This search covers 13 crystals that contain sulfur. The goal is a minimum direct gap of 3.05 eV, within 0.09 eV. Each candidate is calculated in turn with HSE06 in VASP. The crystal structures were relaxed with r2SCAN before these calculations.

The table below gives the known mean atomic mass of every candidate.

\begin{tabular}{lrr}
\hline
candidate & structure & mean atomic mass (u) \\
\hline
Zn3HgSeS3 & P3m1 & 71.49 \\
AlAuS2 & P6\_3/mmc & 72.02 \\
Li3SbS4 & I-43m & 33.85 \\
LiNbS3 & R3c & 39.21 \\
Be2SeS & P-4m2 & 32.26 \\
Au2HgSnTe2S2 & Fmm2 & 129.07 \\
Cd3TeS2 & I-4m2 & 88.16 \\
Zn6TeSeS4 & P3m1 & 60.59 \\
Mg2Cd4Se3S3 & P3m1 & 69.28 \\
ScTlAg2S4 & I-4 & 74.16 \\
SrMgS2 & P4/mmm & 44.01 \\
Pb5Se3S2 & C2/m & 133.70 \\
MgZn2Se2S & P3m1 & 57.51 \\
\hline
\end{tabular}

Earlier results for crystals that contain sulfur show a trend. Those with a higher mean atomic mass mostly have a smaller minimum direct gap. This trend guides the choice of candidates.

For LiNbS3, the first candidate, the minimum direct gap is 1.71 eV. The value falls short of the target. The search moves to a lower mean atomic mass. Be2SeS has 32.26 u and gives 3.67 eV. By a straight line through the last two results, the target lies near a mean atomic mass of 34.46 u. The next candidate is Li3SbS4, with 33.85 u. It gives 3.01 eV. This crystal reaches 3.05 eV within the tolerance. The search stops here.